For SiGe (P3m1), the pressure is changed until the minimum direct gap comes to 1.24 eV, within 0.01 eV. Method: HLE16. Program: VASP. Before these calculations, all structures had been relaxed with HSE06. Runs are available only at 0, 1.5, 3, 4.5 and 6 GPa.

Starting at 0 GPa gives 1.14 eV. First run: extreme setting, value too low. Remaining settings lie on one side. Run at 3 GPa gives 1.24 eV. That is close enough to 1.24 eV. Search done after two runs.